Screening films that contain gallium by ionisation energy

Among 13 films that contain gallium, we look for an ionisation energy of 5.297 eV, with a tolerance of 0.030 eV. The ionisation energy is calculated with r2SCAN in VASP, one crystal after another.

Earlier calculations give the band gap for every candidate, as listed here.

```
candidate          crystal structure    film  band gap (eV)
Ga5As3P2(100)                   Imm2   3.9 Å            2.0
Ga2AsN(11-20)                   P3m1   7.1 Å            0.9
Ga5As4P(100)                    Imm2   7.9 Å            1.4
AlGa2SbAs2(11-20)               P3m1  10.3 Å            0.9
AlGaInAs3(11-20)                P3m1   8.3 Å            1.5
Ga3As2P(010)                    Imm2  17.8 Å            1.2
AlGa3InP5(11-20)                 R3m   7.8 Å            1.6
Al3GaP2N2(11-20)                P3m1   8.7 Å            1.4
ScGaN2(10-10)                   R-3m   3.6 Å            1.1
AlGa2Sb3(100)                  I-4m2   4.4 Å            1.3
Al2Ga2AsP3(010)                   Cm   9.8 Å            1.3
GaAlSb2(010)                  Pmc2_1  15.0 Å            0.9
GaInP2(11-20)                   P3m1   6.0 Å            1.4
```

Earlier results for films that contain gallium show that those with a larger band gap mostly have a higher ionisation energy. This guides the choice of candidates. For GaAlSb2(010), the first candidate, the ionisation energy is 4.821 eV. We need a higher value, so we choose AlGa2Sb3(100) with its larger band gap of 1.3 eV. It gives 5.165 eV. A linear estimate from the last two results places the target near a band gap of 1.5 eV. The closest remaining candidate is AlGaInAs3(11-20), with 1.5 eV. It gives 5.351 eV. We need a lower value, so we choose Ga5As4P(100) with its smaller band gap of 1.4 eV. It gives 5.281 eV. The search ends here, since this crystal is the one sought.